# Searching crystals that contain bismuth for a target volume per atom

This search goes through 13 crystals that contain bismuth looking for a volume per atom of 19.3 Å³, within 0.6 Å³. We run PBE+D4 in CP2K on one candidate at a time. Below is the mean atomic mass for every candidate, known before the search starts.

<table>
<tr><th>candidate</th><th>structure</th><th>mean atomic mass (u)</th></tr>
<tr><td>BiSe3</td><td>R3m</td><td>111.5</td></tr>
<tr><td>Rb2NaBiF6</td><td>P4/mmm</td><td>51.7</td></tr>
<tr><td>Ba6Bi2PN</td><td>P-3m1</td><td>128.7</td></tr>
<tr><td>AgBiCl4</td><td>C2/m</td><td>76.4</td></tr>
<tr><td>BiSbTe3</td><td>P2/m</td><td>142.7</td></tr>
<tr><td>BiTe</td><td>P-3m1</td><td>168.3</td></tr>
<tr><td>CaIn2BiP</td><td>P6_3mc</td><td>101.9</td></tr>
<tr><td>Bi2TeO2</td><td>I4/mmm</td><td>115.5</td></tr>
<tr><td>BaCa2BiN</td><td>P4/mmm</td><td>88.1</td></tr>
<tr><td>K2NaBiF6</td><td>P4/mmm</td><td>42.4</td></tr>
<tr><td>AlBBiAs</td><td>P3m1</td><td>80.4</td></tr>
<tr><td>BiSbTe3</td><td>R3m</td><td>142.7</td></tr>
<tr><td>Ba3BiN</td><td>Pm-3m</td><td>127.0</td></tr>
</table>

In earlier results for crystals that contain bismuth, those with a higher mean atomic mass have tended to show a larger volume per atom, and we use that to choose the next candidate. First up is BaCa2BiN, with a volume per atom of 27.7 Å³. The value is too high, so we went for K2NaBiF6, which has a lower mean atomic mass of 42.4 u. It gives 19.6 Å³. With that, we have found the crystal we wanted, and no further candidates need checking.